Sought: a crystal among 8 crystals of space group P-6m2 with a density of 9.79 g/cm³, to within 0.40 g/cm³. Calculations use PBE in SIESTA, one candidate after another. Each candidate comes with a known mean atomic mass:

| candidate | mean atomic mass (u) |
|---|---|
| HfTi5N6 | 41.8 |
| YGaN2 | 46.7 |
| NaZnCO3F | 23.9 |
| MgSiN2 | 20.1 |
| Mn6AuIr | 89.9 |
| AgAu2Sn | 155.1 |
| Mn6PtIr | 89.6 |
| La2Se2S | 93.6 |

Among crystals of space group P-6m2, a higher mean atomic mass mostly goes with a higher density, according to earlier results. The choice of candidate follows this.

First up is NaZnCO3F, with a result of 3.37 g/cm³.

Too low, so the search moves to a higher mean atomic mass. La2Se2S, at 93.6 u, gives 4.41 g/cm³.

Since the value is too low, AgAu2Sn follows, with its higher mean atomic mass of 155.1 u. The result is 11.51 g/cm³.

Going by the results so far and the rule that guided the search, the wanted crystal should have a mean atomic mass between 93.6 u and 155.1 u. None of the untried candidates lies in that range, so the search ends here. The closest result came from AgAu2Sn, with 11.51 g/cm³.